Which of 11 crystals that contain fluorine has a density of 3.1 g/cm³, to within 0.2 g/cm³? To answer this, the density is calculated for one candidate at a time, with PET-MAD-S 1.6+D3(BJ) in UPET. The table below gives the mean atomic mass of each candidate, which is known in advance.

| candidate | mean atomic mass (u) |
|---|---|
| KSbF6 (Fm-3m) | 34.36 |
| Ag5I4F (I4/mmm) | 106.59 |
| Rb5KF6 (C2/m) | 48.37 |
| Ca2MgCdF8 (Pmm2) | 30.74 |
| ScF3 (ReO3 type) | 25.49 |
| CaGeF4 (P4/nmm) | 31.45 |
| Cs3Cd2PbF9 (P-3m1) | 66.78 |
| RbBF4 (Cmcm) | 28.71 |
| Ti3Br2Cl4F6 (C2/m) | 37.28 |
| MoAsF (R3m) | 63.29 |
| Cs2NiF6 (Fm-3m) | 48.72 |

Among crystals that contain fluorine, a higher mean atomic mass has mostly gone together with a higher density in earlier results, and this is used to choose among the candidates. We start with Ca2MgCdF8. Its density is 4.1 g/cm³. As the result lies above the target, the next choice is ScF3, with a lower mean atomic mass of 25.49 u. It gives 2.6 g/cm³. The last two results, taken on a straight line, point to a mean atomic mass of about 27.24 u. We therefore take RbBF4, whose mean atomic mass of 28.71 u is nearest, and obtain 2.7 g/cm³. At this point the search stops. To fit, a crystal would need a mean atomic mass somewhere between 28.71 u and 30.74 u, as the rule behind the search and the values obtained so far suggest. None of the untried candidates has a mean atomic mass in that interval. The nearest value was 2.7 g/cm³, for RbBF4.